# Finding the share of Mn replaced by Ni that sets the formation energy of MnPdGe (P-62m)

We look for the share of Mn replaced by Ni at which MnPdGe (P-62m) has a formation energy of -0.3481 eV/atom, within 0.0050 eV/atom. The runs use AM05 in VASP. The available settings are 0, 33.3, 66.7 and 100 %. No other settings can be run.

At 0 %, the first run gives -0.3099 eV/atom. After a first run at the end of the range that came out too high, only one direction is left. 66.7 % gives -0.3514 eV/atom. The result meets the tolerance. We stop here. For exactly -0.3481 eV/atom, interpolation gives about 61.4 %.